For SiC (wurtzite), the biaxial strain in the (0001) plane giving a minimum direct gap of 5.72 eV (within 0.02 eV) is determined by a series of PBE0 runs in Quantum ESPRESSO. The geometries were taken from an earlier relaxation with PBE. Calculations are available for -0.75, 0, +0.75 and +1.5 % only.

At 0 %, the first run yields 5.76 eV. As the result is too high and its dependence on the setting is not yet known, +1.5 % is tried as a second point. It yields 5.54 eV. The results at 0 % and +1.5 % enclose the target. A run at +0.75 %, between these settings, gives 5.65 eV. No available setting gives a value within the tolerance. The target of 5.72 eV lies between the results for 0 % and +0.75 %, which are neighbours. Of these, 0 % is closer, at 5.76 eV, and a linear estimate places the target at about +0.27 %.